# Biaxial strain in the (0001) plane as a control on the band gap of Mo2Te3Se (P3m1)

This search looks for the biaxial strain in the (0001) plane that brings the band gap of Mo2Te3Se (P3m1) to 0.637 eV within 0.009 eV. All runs use rev-vdW-DF2 in VASP. Only the settings -1, -0.5, 0, +0.5 and +1 % were available for the runs.

A first run is made at 0 % and gives 0.588 eV.

Since the value is below the target and a single run gives no direction, a second run follows at +1 %, giving 0.455 eV.

From a linear estimate through the last two runs, the target lies near -0.37 %, so the next run is at -0.5 %, the closest setting available. It gives 0.613 eV.

Further along in the same direction, the run at -1 % gives 0.639 eV.

Here the target of 0.637 eV is met within the tolerance, after four runs in total.

For exactly 0.637 eV, interpolation between the runs gives about -0.962 %.